The task is to find, among 10 crystals of space group P-62m, a crystal with an electronic permittivity of 6.51, within 0.10. We calculate the electronic permittivity for one candidate after another, with PBEsol in the unnamed plane-wave code.

The following table gives the band gap for each candidate, as obtained in earlier calculations.

```
candidate,band gap (eV)
Mg6SeS5,3.1
Mg6Se5S,2.5
Ca2PH3O6,1.4
SrF2,6.8
BaF2,6.4
ThNa2F6,6.7
CaF2,7.0
Ca2H3NO6,2.9
BaSr5O6,2.8
ThK2F6,6.6
```

To choose among the candidates, we use a trend seen in earlier results for crystals of space group P-62m: those with a larger band gap mostly show a lower electronic permittivity.

We start the search with BaF2 and obtain 2.65.

We are below the target, and a crystal with a smaller band gap comes next: Mg6Se5S, at 2.5 eV. Its result is 6.55.

Since this falls within the tolerance, this crystal is the answer, found after two runs.